Tuning the mean nearest-neighbour distance of AgAu2Pt3 (Amm2) by changing the thickness of a film with (010) faces

We searched for the thickness of a film with (010) faces at which AgAu2Pt3 (Amm2) had a mean nearest-neighbour distance of 2.6484 Å, allowing a deviation of 0.0020 Å. All runs used EAM in LAMMPS. We could only run calculations at 4.2, 5.5, 6.9 and 8.3 Å, so we limited the search to these settings.

We began with a run at 5.5 Å, which gave 2.6249 Å. We were below the target and did not yet know the direction, so we tested 6.9 Å. The result was 2.6496 Å. This met the target of 2.6484 Å within the tolerance, so we stopped.